Screening crystals that contain nitrogen for a target band gap

I want to find which of the 14 crystals that contain nitrogen reaches a band gap of 2.501 eV, within 0.100 eV. To answer this I calculate one candidate at a time with r2SCAN in the unnamed plane-wave code. I did not relax the structures in this step. They had been relaxed with PBEsol beforehand. The mean atomic mass is already known for every candidate and is listed below.

| candidate | structure | mean atomic mass (u) |
|---|---|---|
| AlGaAsN | Pmm2 | 46.4 |
| Si2GeN4 | R3m | 26.4 |
| HfTiN2 | R3m | 63.6 |
| InBSbN | P3m1 | 65.3 |
| Hf3Nb2CN4 | R-3m | 78.9 |
| Sc3GaN4 | C2/m | 32.6 |
| Sc3GaIn2N6 | P3m1 | 43.2 |
| MnSiN2 | Pna2_1 | 27.8 |
| YGaN2 | P3m1 | 46.7 |
| Sc2InN3 | P-3m1 | 41.1 |
| Hf3Si3N8 | R3 | 52.3 |
| YSc4InN6 | Pm | 39.0 |
| Sc4AlInN6 | Pm | 33.8 |
| HfTiN2 | C2 | 63.6 |

Earlier results for crystals that contain nitrogen show that those with a higher mean atomic mass mostly have a smaller band gap. This relation guides the choice among the candidates.

For InBSbN, the first candidate, I get 0.000 eV.

That is too low, so the next candidate should have a lower mean atomic mass. I chose Sc3GaN4, whose mean atomic mass is 32.6 u. It gives 0.970 eV.

Since the result is below the target, I picked a crystal with a lower mean atomic mass: Si2GeN4, at 26.4 u. It gives 3.147 eV.

From the last two runs, a straight line reaches the target at a mean atomic mass of about 28.2 u. I took MnSiN2 (27.8 u), the nearest one left, and got 2.447 eV.

This crystal meets the criterion, so I stopped after four runs.